Which biaxial strain in the (100) plane gives Mg3Zn5S8 (Pm) a minimum direct gap of 2.322 eV, allowing 0.010 eV? The answer comes from calculations with LDA, run in SIESTA. Before these calculations, all structures were relaxed with a different method, r2SCAN. Runs can only be done at -2, -1, 0, +1 and +2 %. Nothing in between is available.

The search begins at 0 %, with a result of 2.420 eV. This is too high, and a single run does not show which way to go. A second run at −2 % gives 2.439 eV. The last step went the wrong way, so the next run is at +1 %, on the other side. It gives 2.317 eV. The target of 2.322 eV is met within the tolerance, and the search finishes after three runs. An exact value of 2.322 eV would lie at about +0.95 %, by interpolation between runs.